Crystals that contain niobium and their formation energies: finding a match

Let's find which of 17 crystals that contain niobium reaches a formation energy of −1.953 eV/atom, within 0.100 eV/atom. The formation energy of each candidate comes from PBEsol in ABINIT, one at a time. So before starting, here is the mean nearest-neighbour distance of each candidate, as found in earlier calculations.

| candidate | structure | mean nearest-neighbour distance (Å) |
|---|---|---|
| NbWMo2 | Heusler | 2.7426 |
| ScNbO4 | P2/c | 1.9388 |
| Nb3Sb | Pm-3n | 2.6971 |
| K2NbRuO6 | Fm-3m | 2.1043 |
| NbSiC2 | R3m | 1.9533 |
| TiNbSi4 | I4/mmm | 2.5610 |
| KNbO3 | Amm2 | 2.0771 |
| Ta3NbC4 | Cmmm | 2.2157 |
| TaNb2W | Heusler | 2.8041 |
| Li2NbVO6 | R3 | 1.8419 |
| Nb3W5 | Im-3m | 2.7655 |
| Nb3Al | Pm-3n | 2.6483 |
| Ti3NbN4 | P4/mmm | 2.0948 |
| NbWMo2 | F-43m | 2.7432 |
| NbMoSi | P-62m | 2.5485 |
| YNbO4 | I4_1/a | 1.9472 |
| NbZn2 | cubic Laves | 2.6258 |

We can lean on what is known for crystals that contain niobium. There, those with a larger mean nearest-neighbour distance have mostly shown a higher formation energy, and this guides the choice.

For the first run we take KNbO3 and get −2.607 eV/atom. We're under the target, so the next candidate should have a larger mean nearest-neighbour distance. Ta3NbC4 has 2.2157 Å, and it comes out at −0.667 eV/atom. If we draw a straight line through the last two points, the target sits at a mean nearest-neighbour distance near 2.1238 Å. The closest remaining candidate is K2NbRuO6, at 2.1043 Å, which gives −1.942 eV/atom. This result falls within the tolerance, which makes this crystal the one being looked for.